## Data on ZrW2MoN4 (P2/m): biaxial strain in the (001) plane and the resulting mean nearest-neighbour distance

The question is which biaxial strain in the (001) plane gives ZrW2MoN4 (P2/m) a mean nearest-neighbour distance of 2.1523 Å, within 0.0010 Å. It is answered by calculations with PBEsol, carried out in VASP 6.6.1. Calculations are available only at the following settings: -3, -2, -1 and 0 %.

The search begins at 0 %, which gives 2.1743 Å.

As the result to date is too high, and because stretching a crystal usually moves its atoms apart, the search moves to -2 %. This gives 2.1592 Å.

Drawing a straight line through the last two results gives about -2.9 % for the target. The run is made at -3 %, the nearest available setting, and yields 2.1523 Å.

As this falls within the tolerance, the search is complete.